Finding the biaxial strain in the (010) plane that gives Cd2Ag3BiO6 (C2/m) the wanted density

I looked for the biaxial strain in the (010) plane at which Cd2Ag3BiO6 (C2/m) has a density of 7.53 g/cm³, within 0.01 g/cm³. The runs used mBEEF in VASP. We can only run it at -3, -2, -1 and 0 %.

The first run, at 0 %, gave 7.32 g/cm³. The value is too low. From physics, stretching a crystal usually lowers its density. So the next run uses -1 %. The result is 7.39 g/cm³.

A linear estimate from the last two runs puts the target near -3.0 %. I used -3 %, the closest setting available. The result was 7.53 g/cm³. This lies within the tolerance of the target. The search took three runs.